Which strain along [001] under uniaxial stress gives Si5Ge3Sn2 (Cm) the uniaxial stress we want?

At which strain along [001] under uniaxial stress does the uniaxial stress of Si5Ge3Sn2 (Cm) reach −1.59 GPa, within 0.20 GPa? I answer this with GFN1-xTB calculations in tblite. You can choose among -1.5, -0.75, +0.75 and +1.5 %, since these are the settings at which runs can be done.

My first run, at +0.75 %, gives 0.85 GPa. The value so far is too high. Since more stretching needs more tensile stress, I know which side to search on, and I try −1.5 % next. It gives −1.67 GPa. The result lies within the tolerance, so I am done after two runs.